### Screening crystals that contain aluminium for a target effective hole mass

Among 12 crystals that contain aluminium, we look for an effective hole mass of 1.82 mₑ, within 0.06 mₑ, and run revPBE in GPAW 26.7.0 on one candidate at a time. Each candidate already has a calculated minimum direct gap, shown in the table.

```
candidate  structure  minimum direct gap (eV)
Al2GaInO6         R3                     3.01
AlGaInP3        Imm2                     1.34
CaHfAl2O6     P4/mmm                     2.87
ScAlGaN3        I4mm                     0.93
ScAlGaN3        Imm2                     2.03
ScAl2GaN4       P3m1                     2.92
BaHfAl2O6     P4/mmm                     2.52
Al3As2P         Imm2                     1.70
YAlGaN3         Imm2                     1.29
GaAlP2          P3m1                     1.52
AlInO3          R-3c                     1.98
YAl2GaN4        P3m1                     2.39
```

The search draws on earlier results for crystals that contain aluminium, in which the effective hole mass is mostly larger where the minimum direct gap is larger. Our first calculation, on YAl2GaN4, returns 0.87 mₑ. Too low. The next candidate, Al2GaInO6, has a larger minimum direct gap (3.01 eV) and yields 1.84 mₑ. This crystal meets 1.82 mₑ, and the search concludes.